For Ru (hcp), the strain along [1-100] under uniaxial stress is varied until the product of resistivity and mean free path is within 0.007 ×10⁻¹⁶ Ω m² of 4.680 ×10⁻¹⁶ Ω m². All runs use r2SCAN in the unnamed plane-wave code. Runs exist for 0, +1.2, +2.4 and +3.6 % only. Other settings are not covered.

Run 1: 0 %, result 4.604 ×10⁻¹⁶ Ω m². The search started at an end of the setting range. That run gave a value below the target, so the remaining candidates all lie on one side of it. +2.4 % is next and gives 4.658 ×10⁻¹⁶ Ω m². From the last two points, a straight line predicts the target at about +3.4 %. Running at +3.6 %, the nearest available value, gives 4.694 ×10⁻¹⁶ Ω m². Between +2.4 % and +3.6 %, which are neighbours in the set of settings, the result crosses 4.680 ×10⁻¹⁶ Ω m² without coming within the tolerance. Closest: +3.6 %, 4.694 ×10⁻¹⁶ Ω m². Estimated position of 4.680 ×10⁻¹⁶ Ω m² by linear interpolation: about +3.1 %.